The task was to find a crystal with an effective hole mass of 1.374 mₑ, within 0.050 mₑ, among 12 crystals that contain lutetium. Calculations used r2SCAN in VASP 6.6.1, one crystal after another.

Earlier calculations gave the band gap of each candidate. The table lists them.

```
candidate           structure  band gap (eV)
LaLuSe3                  Pnma          2.240
LuNbO4                   P2/c          3.818
CsLuSe2                  R-3m          2.169
Lu3Y3Ta2O14                C2          3.907
LaLuY2O6                   Pm          4.423
LuVS4                I4_1/amd          0.815
LuNiP            half-Heusler          0.631
LuY3Al2O9                P31m          4.679
LuGaO3       cubic perovskite          3.548
LuYSi2O7                 C2/c          5.351
LaLuAl2O6              P2_1/c          3.851
LaLuAl2O6                  Pm          2.693
```

We relied on a trend seen in crystals that contain lutetium. Where the band gap was larger, the effective hole mass was mostly larger too. The next candidate was picked on that basis.

1. A first calculation on LuGaO3 gave an effective hole mass of 0.799 mₑ.
2. Below the target. A crystal with a larger band gap was needed. We took LuY3Al2O9 (4.679 eV), which gave 1.571 mₑ.
3. Fitting a straight line to the last two results gave a band gap of about 4.390 eV. The next run was on LaLuY2O6, with 4.423 eV. The value was 1.173 mₑ.

The search ended without a match. The results so far and the search rule put the wanted band gap between 4.423 eV and 4.679 eV. No untried candidate lay in that range. The closest result was that of LuY3Al2O9, at 1.571 mₑ.